**How the share of Sc replaced by Y controls the lattice parameter b of Sc2O3 (Pnma)**

Here the task is to find which share of Sc replaced by Y gives Sc2O3 (Pnma) a lattice parameter b of 3.061 Å, within 0.010 Å, and MACE-MPA-0 calculations in MACE do the work. Now, runs can be done at 0, 25, 50, 87.5 and 100 %, but not at any other setting.

Our opening run at 50 % yields 3.182 Å.

Too high, but one run alone doesn't show the direction, so we try 0 % next and get 3.065 Å.

So we have hit the target of 3.061 Å within the tolerance, and it took two runs in total.